Using r2SCAN in GPAW, we search for the thickness of a film with (11-20) faces that gives TiSiC2 (P3m1) an electron affinity of 3.283 eV, within 0.030 eV. The settings available for the runs were 4.9, 6.5, 8.1 and 9.7 Å, and no others.

The first run, at 8.1 Å, gives 3.190 eV. The result falls short of the target, and one run gives no direction, so the next run is at 9.7 Å. It gives 3.151 eV. Since the result moved away from the target, we try the other side at 4.9 Å. The result is 3.693 eV. Between 4.9 Å and 8.1 Å the result crosses the target. At 6.5 Å, in that range, we get 3.265 eV. The result is within the tolerance, so the search is complete after four runs in total.